## Determination of the biaxial strain in the (010) plane at which Ni2SiGe (Pmn2_1) attains a prescribed in-plane stress

The question addressed here is which biaxial strain in the (010) plane yields an in-plane stress of -2.047 GPa for Ni2SiGe (Pmn2_1), within 0.400 GPa. It is answered by PBE calculations in VASP 6.6.1. Runs can be carried out at -2, -1, +1 and +2 % and at no other settings.

A first run at +1 % gives 2.229 GPa. It is known that more stretching needs more tensile stress. With the value so far too high, -1 % was therefore calculated next, giving -1.976 GPa. This result meets the target within the tolerance. The search was accordingly concluded, two runs having been made in all.